The goal is to find the thickness of a hydrogen-capped film with (110) faces at which the minimum direct gap for SiSn (zinc blende) comes to 1.138 eV, within 0.040 eV. I ran PBE calculations in GPAW 26.7.0 at several settings. We can only run at 4.3, 6.4, 8.6 and 10.7 Å, which means the closest match among those is the best we can report.

The first run, at 4.3 Å, gives 2.006 eV. That first value was too high, and because it came from the setting at the edge of the range, there's just one direction left to try. 6.4 Å came next and gave 1.501 eV. That was a step in the right direction but too small. At 8.6 Å, further on, the result is 1.264 eV. Still not there, though the change went the right way. The next run, at 10.7 Å, gives 1.135 eV. That sits within the tolerance of the target, so no further runs are needed. Total: four runs.